At what strain along [110] under uniaxial stress does the transverse strain of TaO2F (P4/mmm) reach 0.553 %, to within 0.050 %? We answer this with calculations using PBEsol in VASP. Calculations can only be run at the following settings: -1.5, -0.75, +0.75 and +1.5 %.

The first calculation is made at +0.75 % and gives -0.261 %. The current value is too low, and a crystal that is stretched in one direction usually shrinks across it. This points towards -0.75 %, where the result is 0.262 %. A linear estimate from the last two runs puts the target at about -1.58 %. The nearest setting we can use is -1.5 %, giving 0.526 %. With 0.526 % at -1.5 %, the target is met, after three runs in all.